The aim is to find, among 12 mercury-doped crystals, one with a change in volume per atom of -0.4 %, within a tolerance of 0.1 %. The calculations use r2SCAN in the unnamed plane-wave code and are done one candidate at a time.

Earlier calculations provide the distance to the site's neighbours for all candidates. They are collected here.

```
candidate,crystal structure,defect,mean distance to neighbours (Å)
MnAlGe,P4/nmm,"Hg-doped, cell of 24 atoms",2.769
AuPS4,I-4,"Hg-doped, cell of 24 atoms",2.565
AlGa2InSe6,R3,"Hg-doped, cell of 30 atoms",2.786
Al3Cu2,P-3m1,"Hg-doped, +1.6% biaxial strain in the (0001) plane, cell of 45 atoms",2.818
ZnAg2SiS4,Pc,"Hg-doped, cell of 32 atoms",2.543
AlGaIn2Sb4,Cm,"Hg-doped, cell of 32 atoms",2.788
Ga4CdBi4S,Cm,"Hg-doped, cell of 30 atoms",2.834
AlAs,rock salt,"Hg-doped, cell of 32 atoms",2.758
Mg3Zn3SeS5,P3m1,"Hg-doped, cell of 36 atoms",2.603
InAg2BiS4,Pmn2_1,"Hg-doped, cell of 32 atoms",2.574
InPt7,Fm-3m,"Hg-doped, cell of 32 atoms",2.829
ScTlS2,P6_3/mmc,"Hg-doped, cell of 32 atoms",3.192
```

Among mercury-doped crystals, a larger distance to the site's neighbours has mostly gone with a smaller change in volume per atom in earlier results. We use this to pick the next candidate.

The search begins with Hg-doped AlGa2InSe6, and the result is 1.7 %.

The value is too high, which points to a larger distance to the site's neighbours. The next choice, Hg-doped ScTlS2 at 3.192 Å, yields -0.4 %.

So this is the crystal that was looked for, and no further candidates need to be checked.